The question here is which of 13 films with (100) faces has a band gap of 1.7 eV, within 0.1 eV. We calculate the band gap for one candidate at a time, using r2SCAN in the unnamed plane-wave code. Earlier calculations provide the mean nearest-neighbour distance of every candidate, as summarized in the following table.

```
candidate        crystal structure                    film  mean nearest-neighbour distance (Å)
TaNb3S8(100)                  Cmmm                   4.2 Å                                 2.39
GaAlAs2(100)                Pmn2_1                   6.1 Å                                 2.44
Cd2SiSnP4(100)                 I-4                   8.6 Å                                 2.36
Cu2SiS3(100)                Cmc2_1                  16.2 Å                                 2.16
Ti2N(100)                   rutile                  14.9 Å                                 2.05
Hf2In5(100)                 P4/mbm                  15.3 Å                                 2.99
Sr3SiO(100)                   Pnma                  14.1 Å                                 2.64
Li2GeO3(100)                Cmc2_1                   4.8 Å                                 1.78
KLaTi2O6(100)                I-42m                   5.5 Å                                 1.97
SrCu2Sb2(100)               P4/nmm                   4.5 Å                                 2.67
Al2CuAgTe4(100)              I-42m                   6.1 Å                                 2.53
NiGe(100)                        –  8 Å, Ge at the surface                                 2.34
Zr2TiTaSi4(100)                  –  8 Å, Ta at the surface                                 2.50
```

In films with (100) faces, as earlier results show, the band gap mostly decreases as the mean nearest-neighbour distance becomes larger. This served as our guide in the search.

We start with Sr3SiO(100), which gives 0.3 eV. Too low, so we move to a smaller mean nearest-neighbour distance. The candidate NiGe(100) has 2.34 Å and gives 0.0 eV. Against expectation, NiGe(100) took us further from the target. The mean nearest-neighbour distance is clearly not the only factor, so we keep searching. Since the value is too low, the next choice is KLaTi2O6(100), with a smaller mean nearest-neighbour distance of 1.97 Å. Its result is 3.5 eV. A linear estimate from the last two results gives a mean nearest-neighbour distance of about 2.16 Å. The closest remaining candidate is Cu2SiS3(100), at 2.16 Å. It gives 1.7 eV. This is within the tolerance of the target value, so this crystal is the one we wanted and no further candidates need to be checked.